### Selecting a crystal with a prescribed density from crystals of space group P1 that contain silicon

To find a density of 7.99 g/cm³ within 0.20 g/cm³ among 9 crystals of space group P1 that contain silicon, the candidates are calculated one by one with PBEsol in VASP. The following table gives the known mean atomic mass of every candidate.

| candidate | mean atomic mass (u) |
|---|---|
| Si3Ge5 | 55.93 |
| Hf8Si13 | 85.38 |
| Hf2Si3 | 88.25 |
| CaSiH6 | 9.28 |
| Si | 28.09 |
| Ni11Si4 | 50.53 |
| Si7Ge9 | 53.14 |
| SiGe3 | 61.49 |
| NiSi | 43.39 |

Within crystals of space group P1 that contain silicon, earlier results link a higher mean atomic mass to a higher density in most cases. The candidates are chosen accordingly.

For SiGe3, the first candidate, the calculation gives 4.81 g/cm³.

The result lies below the target. The search therefore moves to Hf2Si3, whose mean atomic mass is higher at 88.25 u, and obtains 7.96 g/cm³.

This crystal fulfils the condition, which concludes the search.